**Selecting from crystals that contain indium by minimum optical phonon frequency**

Which of 10 crystals that contain indium has a minimum optical phonon frequency of 76.94 cm⁻¹, within 3.00 cm⁻¹? The minimum optical phonon frequency is calculated for one candidate at a time with PBE+D3(BJ) in CP2K 2026.2.

Below, each candidate appears with its known mean atomic mass.

| candidate | structure | mean atomic mass (u) |
|---|---|---|
| In4SbAsP2 | P-4m2 | 90 |
| GaInSe2 | P-6m2 | 86 |
| GaIn2AsN2 | Imm2 | 67 |
| GaInSb2 | P3m1 | 107 |
| AlInBi2 | P-4m2 | 140 |
| GaInTe2 | P-6m2 | 110 |
| AlInP2 | P-4m2 | 51 |
| AlIn2Sb3 | P3m1 | 104 |
| InPb2 | I4/mmm | 176 |
| InAlN2 | P3m1 | 42 |

Since earlier results for crystals that contain indium show a lower minimum optical phonon frequency mostly where the mean atomic mass is higher, the candidates are chosen with this in mind.

The search begins with AlInBi2, which gives 27.90 cm⁻¹. This is too low, so a crystal with a lower mean atomic mass comes next: GaInSe2, whose mean atomic mass is 86 u. It gives 36.81 cm⁻¹. The next candidate, AlInP2, has a lower mean atomic mass (51 u), as the last result was too low. It gives 96.40 cm⁻¹. The last two results, joined by a straight line, point to a mean atomic mass of about 62 u. Taking GaIn2AsN2 (67 u), the closest remaining, gives 78.14 cm⁻¹. This is the crystal that was looked for, and the search ends here.